# Finding a target longitudinal speed of sound among crystals of four elements

Task: which of 14 crystals of four elements has a longitudinal speed of sound of 4.5 km/s, within 0.1 km/s? We calculate the longitudinal speed of sound with PET-OMat-S in UPET, one candidate at a time. Earlier calculations give the mean nearest-neighbour distance of each candidate. The table lists them.

| candidate | mean nearest-neighbour distance (Å) |
|---|---|
| GaIn2BSb4 (R3m) | 2.60 |
| FeNiPdPt (Pmmm) | 2.65 |
| LuScBiP (P2/m) | 2.80 |
| Al6Sb2AsP3 (C2) | 2.46 |
| MnGa4FeO8 (F-43m) | 2.03 |
| Nb3CrC2N2 (Cm) | 2.15 |
| Zn5Hg2Te6S (R3m) | 2.65 |
| Mn3PtIrMo3 (Pm) | 2.55 |
| Cd2HgSe2S (P3m1) | 2.64 |
| AlGa3In2P6 (Cm) | 2.41 |
| ZrTi3Si4Ge4 (C222) | 2.61 |
| Na2BeSnS4 (I-4) | 2.33 |
| NbCrMo2C2 (P3m1) | 2.08 |
| SrFeRu2O6 (Fm-3m) | 2.12 |

For crystals of four elements, earlier results show that a larger mean nearest-neighbour distance mostly goes with a lower longitudinal speed of sound. We use this to pick the next candidate.

First we calculate NbCrMo2C2. Its longitudinal speed of sound is 6.9 km/s. The result is too high, so we go to a larger mean nearest-neighbour distance. The next candidate is Al6Sb2AsP3 (mean nearest-neighbour distance 2.46 Å). We get 5.9 km/s. The result is too high. Next comes a crystal with a larger mean nearest-neighbour distance. We take FeNiPdPt (2.65 Å) and get 4.5 km/s. This matches the target of 4.5 km/s. The search ends here.